# Selection by electron affinity within a set of films that contain oxygen

This search covers 12 films that contain oxygen. The target is an electron affinity of 5.1 eV, within 0.1 eV. PBE calculations in VASP are run for one candidate at a time. Before these calculations, all structures had been relaxed with PBEsol.

The table below gives the band gap of each candidate, taken from earlier calculations.

```
candidate         crystal structure                    film  band gap (eV)
WO3(11-20)                   P6/mmm                   8.6 Å          0.691
MgSiO3(100)                       –  12 Å, O at the surface          4.596
LiAlO2(001)                P4_12_12                   6.3 Å          3.890
In2O3(0001)                    R-3c                  19.3 Å          1.219
HfGeO4(100)                    Cmmm                  13.0 Å          1.194
BaTaSbO6(11-20)                P312                  10.7 Å          2.576
Sc2Si2O7(110)                  C2/m                  15.2 Å          4.122
MgV2O6(110)                    C2/m                   6.5 Å          2.557
Al2GaInO6(10-10)              P-3m1                   5.5 Å          1.747
HfTiO4(001)                    P2/c                   7.6 Å          2.293
MgZnO2(010)                      Cm                   8.2 Å          2.101
Mg2ZnO3(001)                 I4/mmm                   6.3 Å          2.117
```

For films that contain oxygen, earlier results link the band gap and the electron affinity. Where the band gap is larger, the electron affinity is mostly smaller. This guides the selection.

1. The calculation for Sc2Si2O7(110) comes first. It yields 3.1 eV.
2. The result falls short of the target. So we choose HfTiO4(001), whose band gap is smaller at 2.293 eV. Its result is 3.7 eV.
3. The target is higher than this result. A candidate with a smaller band gap is therefore chosen. HfGeO4(100), at 1.194 eV, gives 6.7 eV.
4. From a linear estimate through the last two points, the target lies at a band gap of about 1.780 eV. Al2GaInO6(10-10), at 1.747 eV, comes closest and returns 4.5 eV.
5. A straight line through the last two results puts the target at a band gap of about 1.596 eV. Of the crystals left, In2O3(0001) comes nearest with 1.219 eV, and it gives 5.1 eV.

This matches the target of 5.1 eV within the tolerance. It is the crystal that was sought.